I want the mean nearest-neighbour distance of Sc2Si2O7 (C2/m) to come to 1.714 Å, within 0.001 Å, and I search for the biaxial strain in the (001) plane that achieves this with PET-MAD-S 1.6 calculations in UPET. Runs are available at 0, +1, +2 and +3 % and at no other setting.

My first run, at 0 %, gives 1.709 Å. The value so far is too low. Since stretching a crystal usually moves its atoms apart, I know which side to search on, and I try +2 % next. It gives 1.716 Å.

The linear estimate from the last two runs is about +1.4 %. I use +1 %, the nearest available setting, which gives 1.713 Å. The result lies within the tolerance, so I am done after three runs.